### Adjusting biaxial strain in the (001) plane to obtain a given density of states near the Fermi level for MnCoNi2 (Pmmm)

Calculations with PW91, run in FLEUR, are used to locate the biaxial strain in the (001) plane at which the density of states near the Fermi level of MnCoNi2 (Pmmm) comes to 1.188 states/eV per atom, with a tolerance of 0.007 states/eV per atom. The crystal structures had been relaxed beforehand with PBEsol. Calculations are available at -2.4, -1.6, -0.8 and 0 % and at no other settings.

A first calculation is made at 0 % and returns 1.150 states/eV per atom. The first run was placed at one end of the range of settings, and its result came out too low. Only settings on one side are left to try, so the search moves to −1.6 %, which gives 1.235 states/eV per atom. Drawing a straight line through the two latest points, one expects the target at roughly −0.72 %. At −0.8 %, the nearest setting available, the calculation gives 1.192 states/eV per atom. The target of 1.188 states/eV per atom is thereby met within the tolerance, after three runs in all.